We seek the pressure for which the calculated volume per atom of V2Sb2P3Cl3 (Pmm2) equals 20.55 Å³ within 0.05 Å³. All runs use PBEsol in VASP. Calculations are available only at the following settings: 0, 0.5, 1, 1.5 and 2 GPa.

Starting at 0 GPa, the calculation gives 21.53 Å³. The current value is too high, and pressure lowers the volume per atom. Accordingly, 0.5 GPa is chosen next. It gives 21.26 Å³. A straight line through the last two runs reaches the target at about 1.81 GPa. The nearest available setting is 2 GPa, which gives 20.52 Å³. This agrees with the target of 20.55 Å³ to within the tolerance, which ends the search after three runs.